Here, 9 films that contain nitrogen are candidates. One of them should have a minimum direct gap of 0.663 eV, within 0.080 eV. The candidates are calculated one by one with PBE, using the unnamed plane-wave code.

Values of mean nearest-neighbour distance from earlier calculations are available for all candidates. They are shown here.

```
candidate         crystal structure                    film  mean nearest-neighbour distance (Å)
Y3In2N5(11-20)                 R-3m                   6.9 Å                                 2.22
Al5InN6(10-10)                 P31m                  14.4 Å                                 1.89
Si2N2O(010)                  Cmc2_1                   8.3 Å                                 1.65
YInB2N4(010)                     Cm                   5.8 Å                                 1.63
ZnGeN2(11-20)                   R3m                   4.8 Å                                 1.84
YAl6In2N9(11-20)                  –  10 Å, Y at the surface                                 1.91
TaAlN2O(010)                     Cc                   6.1 Å                                 1.80
YGaIn2N4(010)                    Cm                   8.9 Å                                 2.05
NbN(110)                     I4_1md                   5.1 Å                                 2.12
```

Among films that contain nitrogen, a larger mean nearest-neighbour distance has mostly been found together with a smaller minimum direct gap. The choice of candidates is guided by this.

For Al5InN6(10-10), taken first, a minimum direct gap of 2.440 eV is found. Too high a value is found. Next comes Y3In2N5(11-20), whose mean nearest-neighbour distance is larger, at 2.22 Å. The result is 0.519 eV. The result is too low. A smaller mean nearest-neighbour distance is therefore sought. NbN(110) is chosen (2.12 Å), and it gives 0.301 eV. The result for NbN(110) does not follow the rule of thumb. It is further from the target. More than the mean nearest-neighbour distance must matter. The search continues. Since the result is too low, the next candidate has a smaller mean nearest-neighbour distance. YGaIn2N4(010) (2.05 Å) gives 0.623 eV. The crystal sought has therefore been found.